Using UPET with PET-OMAD-S, runs at several values of the biaxial strain in the (0001) plane are made until the density of GaN (wurtzite) is within 0.01 g/cm³ of 6.02 g/cm³. Runs are available only at the following settings: 0, +1, +2 and +3 %.

The first calculation is done at +2 % and comes out at 5.93 g/cm³. Going to 0 % is the natural next step, because the value is too low and stretching a crystal usually lowers its density. The run at 0 % gives 6.11 g/cm³.

A linear estimate based on the last two runs suggests +1.0 %. Since +1 % is the nearest setting available, that is where the next run goes. It gives 6.02 g/cm³. This result is close enough to the target of 6.02 g/cm³, and the search stops after three runs.